Among 9 crystals that contain tin, which one comes to a band gap of 0.9 eV, within 0.1 eV? To find out, mBJ calculations are run in VASP, one crystal at a time. These values rest on structures relaxed earlier with r2SCAN+rVV10.

The mean atomic mass of each candidate is already known and is listed below.

| candidate | structure | mean atomic mass (u) |
|---|---|---|
| SnSe | Cmcm | 99 |
| Sn5PbO8 | P-1 | 66 |
| CdSnO2 | P4mm | 66 |
| Sn3O4 | P2_1/c | 60 |
| Si3SnO6 | R-3 | 30 |
| SnO | Cmce | 67 |
| Sn8TeO7 | Cm | 74 |
| Sr2GeSnF8 | P4mm | 43 |
| Sn8TeS7 | Cm | 81 |

Among crystals that contain tin, a higher mean atomic mass has mostly gone with a smaller band gap in earlier results. The search uses this to pick candidates.

The search begins with Sn8TeO7, whose band gap is 1.3 eV.

That is above the target, so the next candidate has a higher mean atomic mass: Sn8TeS7, at 81 u. It gives 0.9 eV.

This crystal is the one that was looked for, so the search stops here.